At which share of Ni replaced by Pt does the lattice parameter a of ScNi (CsCl type) come to 4.43 Å? The tolerance is 0.01 Å. Runs are done with LDA in Quantum ESPRESSO 7.5. Calculations can be done for 0, 33.3, 66.7 and 100 % and for no other settings.

The first run is at 0 %. It gives 4.36 Å. An extreme setting was used for the first run. The value it gave was too low. The search can only move one way from there. 33.3 % came next. It gave 4.43 Å. The value is within the tolerance. The target was 4.43 Å. Runs made: two runs.